# Band gap across crystals that contain indium

The aim is a band gap of 2.70 eV, within 0.10 eV, among 14 crystals that contain indium. Each candidate gets its own HSE06 calculation in VASP 6.6.1. Relaxation of the structures was done separately, with PBEsol, ahead of these runs.

Below, each candidate with its mean atomic mass, which is known beforehand.

```
candidate,mean atomic mass (u)
AlGa3In2P6 (Cm),54
InAlN2 (R-3m),42
Cs2NaInF6 (Fm-3m),52
MgGaInTe4 (I-4),103
In2CS (P3m1),68
GaInTe2 (I4/mcm),110
AlIn4As5 (I-4m2),86
GaIn3N4 (P3m1),59
In5As2P3 (Cm),82
Li2AlInTe4 (I-4),83
In3Ag3Te5Se (Cm),115
AlInBi2 (P3m1),140
ScInN2 (Pm),47
ScAlIn2N4 (Pm),45
```

Guiding the choice: in earlier results for crystals that contain indium, those with a higher mean atomic mass mostly had a smaller band gap.

1. In3Ag3Te5Se is calculated first and gives 0.00 eV.
2. Too low. Next is In2CS, which has a lower mean atomic mass (68 u), giving 0.49 eV.
3. With the value too low, InAlN2 comes next for its lower mean atomic mass of 42 u, and it gives 3.17 eV.
4. A linear estimate from the last two results places the target near a mean atomic mass of 47 u. The closest remaining candidate is ScInN2 (47 u), which gives 2.65 eV.

Found it. This crystal meets the tolerance after four runs.